**Finding a wanted volume per atom among crystals of space group P4/mmm**

This section searches 15 crystals of space group P4/mmm for a crystal with a volume per atom of 14.883 Å³, allowing a deviation of 0.300 Å³. Calculations with vdW-DF3-opt2 in Quantum ESPRESSO 7.5 are carried out for one candidate after another.

Each candidate's mean atomic mass is known beforehand and appears in the following table.

| candidate | mean atomic mass (u) |
|---|---|
| Ti2Pb2O5 | 66 |
| Ti3TaCu2 | 75 |
| AgAu2Sn | 155 |
| ZnCdO2 | 52 |
| AgPd2Sn | 110 |
| InNi2Cu | 74 |
| Al2PN | 25 |
| CaSnSe2 | 79 |
| ZnCuO2 | 40 |
| Ca2Ti2O5 | 28 |
| Ti3Ru2W | 88 |
| Sr2Ti2O5 | 39 |
| TaV | 116 |
| InCuPd2 | 98 |
| Zr2CN | 52 |

Earlier results for crystals of space group P4/mmm show that those with a higher mean atomic mass mostly have a larger volume per atom. This guides the choice of candidates. For the first candidate, CaSnSe2, the calculated volume per atom is 26.382 Å³. Because the last result is too high, the search moves to a crystal with a lower mean atomic mass, namely Al2PN (25 u). The result is 12.607 Å³. The last two results, joined by a straight line, indicate a mean atomic mass of about 34 u. The next candidate is therefore Sr2Ti2O5, whose mean atomic mass of 39 u is closest, and the calculation gives 12.983 Å³. Because the last result is too low, the search moves to a crystal with a higher mean atomic mass, namely ZnCdO2 (52 u). The result is 11.794 Å³. The calculation for ZnCdO2 does not follow the expected trend and takes the result further from the target. This indicates that more than the mean atomic mass is involved, and the search carries on. Since the result is below the target, a crystal with a higher mean atomic mass is chosen next. This is InNi2Cu, whose mean atomic mass is 74 u, and its result is 12.956 Å³. The result lies below the target, so the search turns to Ti3TaCu2, whose mean atomic mass of 75 u is higher. Its calculated value is 15.110 Å³. For Ti3TaCu2, the result of 15.110 Å³ agrees with 14.883 Å³ within the tolerance, completing the search after six runs.